**A crystal with a wanted minimum direct gap among crystals that contain aluminium**

The task is to find, among 17 crystals that contain aluminium, a crystal whose minimum direct gap is 3.941 eV within 0.200 eV. Each candidate is computed in turn with PBE in VASP. Earlier calculations give the following values of mean nearest-neighbour distance for the candidates.

| candidate | structure | mean nearest-neighbour distance (Å) |
|---|---|---|
| YAlO3 | P6_3/mmc | 1.946 |
| YAlSi2O7 | C2 | 1.714 |
| Al3InO6 | Pm | 1.847 |
| Al7GaN8 | P3m1 | 1.909 |
| AlCuC2O6 | R-3 | 1.462 |
| Y3Al3In2N8 | Pm | 2.025 |
| Al3InO6 | R3 | 1.912 |
| AlGaAg2Te4 | I-4 | 2.700 |
| KAlH4 | I-4m2 | 1.834 |
| Al2Se3 | C2/m | 2.439 |
| Al3BN4 | Pm | 1.741 |
| Al3Ga2InN6 | P31m | 1.938 |
| LiAlO2 | R3m | 1.895 |
| ScAlIn2N4 | P4mm | 2.130 |
| GaAl3N4 | R-3m | 2.051 |
| MgAlInO4 | R3m | 1.960 |
| Al2Ga2InAs2P3 | Cm | 2.420 |

Here we rely on earlier results for crystals that contain aluminium, in which a larger mean nearest-neighbour distance mostly goes together with a smaller minimum direct gap.

We begin with Al3InO6 (R3) and obtain 3.580 eV. Too low, then. Next is Al3InO6 (Pm), whose mean nearest-neighbour distance of 1.847 Å is smaller, and it yields 1.884 eV. Against the rule of thumb, the result for Al3InO6 (Pm) moved away from the target, so mean nearest-neighbour distance is not all that counts. The search continues. As the value falls short of the target, the next candidate should have a smaller mean nearest-neighbour distance. This is YAlSi2O7, at 1.714 Å, which gives 4.834 eV. The last two results, joined by a straight line, point to a mean nearest-neighbour distance of about 1.754 Å. Nearest among those left is Al3BN4 (1.741 Å), which yields 4.175 eV. To bring the result down, the search picks a crystal with a larger mean nearest-neighbour distance: KAlH4 (1.834 Å). It gives 4.079 eV. Since this crystal meets the target, the search is complete after five runs.